This search looks for the biaxial strain in its plane at which ReMoS4 (single layer) has a work function of 4.462 eV, within 0.005 eV. Each run uses PBEsol in GPAW. The structures used here come from an earlier relaxation with PBE. Runs are available only at 0, +0.8, +1.6 and +2.4 %.

Run one is at 0 % and gives 4.542 eV. The starting setting was the most extreme one available. Its value exceeded the target. Settings on the far side do not exist, so the search moved the other way. With +0.8 %, the value is 4.514 eV. A straight line through the last two results meets the target near +2.29 %. The run at +2.4 % gives 4.449 eV. The results at +0.8 % and +2.4 % bracket the target. So +1.6 %, which lies between them, is next. It gives 4.476 eV. The settings +1.6 % and +2.4 % are neighbours. The target of 4.462 eV lies between their results. Neither result is within the tolerance. The closer one is +2.4 %, with 4.449 eV. A straight line between the two results reaches the target at about +2.01 %.

The runs are summarized in the table below. They appear in the order in which they were carried out.

| strain (%) | work function (eV) |
|---|---|
| 0 | 4.542 |
| 0.8 | 4.514 |
| 2.4 | 4.449 |
| 1.6 | 4.476 |